Calculations with PBE in VASP 6.6.1 are used to find the thickness of a film with (11-20) faces at which the ionisation energy of GaInSb2 (P3m1) equals 5.021 eV to within 0.020 eV. Structures used here come from an earlier relaxation with PBEsol. No settings other than 4.4, 6.7, 8.9 and 11.1 Å can be run.

The initial calculation is made at 8.9 Å and returns 4.736 eV. Below target. A run at 6.7 Å is added to determine the direction and returns 4.868 eV.

Correct direction, insufficient step. Continuing to 4.4 Å gives 5.014 eV. The search ends here, since the result is close enough to the target. Total: three runs.

The following table records each of the runs above in the sequence in which they were made.

```
thickness (Å)  ionisation energy (eV)
8.9                             4.736
6.7                             4.868
4.4                             5.014
```